To find the pressure at which GeSn2C (P-4m2) has a lattice parameter c of 5.6092 Å within 0.0060 Å, runs at several settings are calculated with r2SCAN in GPAW 26.7.0. Calculations are available only at 0, 1.5, 3 and 6 GPa.

The calculation at 6 GPa, the first in the series, gives 5.5383 Å. So far the value is too low. It is known that pressure usually shortens the lattice parameters, and this points to 1.5 GPa as the next setting. The calculation there gives 5.6218 Å. The results at 1.5 GPa and 6 GPa bracket the target. The next setting, 3 GPa, lies between them and gives 5.5922 Å. No available setting meets the target of 5.6092 Å. Its value lies between the results for the neighbouring settings 1.5 GPa and 3 GPa, but both miss the tolerance. The nearest is 1.5 GPa, at 5.6218 Å, and a linear interpolation places the target at about 2.1 GPa.